Matching a chosen density within a set of crystals that contain scandium

We calculate the density of 16 crystals that contain scandium with r2SCAN in VASP, one candidate at a time, until one comes within 0.10 g/cm³ of 3.50 g/cm³. For every candidate the mean atomic mass is known in advance, as shown here.

```json
[
  {"candidate": "La3ScAs4", "structure": "Pm-3m", "mean atomic mass (u)": 95.2},
  {"candidate": "KSc", "structure": "P2_13", "mean atomic mass (u)": 42.0},
  {"candidate": "ScAl2", "structure": "cubic Laves", "mean atomic mass (u)": 33.0},
  {"candidate": "ScGa", "structure": "rock salt", "mean atomic mass (u)": 57.3},
  {"candidate": "Sc3Al", "structure": "Cu3Au type", "mean atomic mass (u)": 40.5},
  {"candidate": "LaScO3", "structure": "Pnma", "mean atomic mass (u)": 46.4},
  {"candidate": "ScAl3N4", "structure": "P1", "mean atomic mass (u)": 22.7},
  {"candidate": "ScAl7N8", "structure": "Cm", "mean atomic mass (u)": 21.6},
  {"candidate": "Sc4ZrF2", "structure": "P-3m1", "mean atomic mass (u)": 44.1},
  {"candidate": "ScAl3N4", "structure": "Imm2", "mean atomic mass (u)": 22.7},
  {"candidate": "ScZr", "structure": "WC type", "mean atomic mass (u)": 68.1},
  {"candidate": "Rb2NaScF6", "structure": "Fm-3m", "mean atomic mass (u)": 35.3},
  {"candidate": "ScF3", "structure": "ReO3 type", "mean atomic mass (u)": 25.5},
  {"candidate": "ScAl3", "structure": "I4/mmm", "mean atomic mass (u)": 31.5},
  {"candidate": "Sc3ReBi", "structure": "Pm-3m", "mean atomic mass (u)": 106.0},
  {"candidate": "Sc2Al", "structure": "P6_3/mmc", "mean atomic mass (u)": 39.0}
]
```

The search draws on a trend seen in earlier results for crystals that contain scandium: a higher mean atomic mass mostly comes with a higher density. To begin, we calculate ScGa and obtain 4.43 g/cm³. That is too high, so we move to a crystal with a lower mean atomic mass: Sc2Al, at 39.0 u. It gives 3.03 g/cm³. A linear estimate from the last two results points to a mean atomic mass of roughly 45.1 u. We take Sc4ZrF2, at 44.1 u the nearest one left, and obtain 3.51 g/cm³. This crystal meets the target within the tolerance. The search took three runs in total.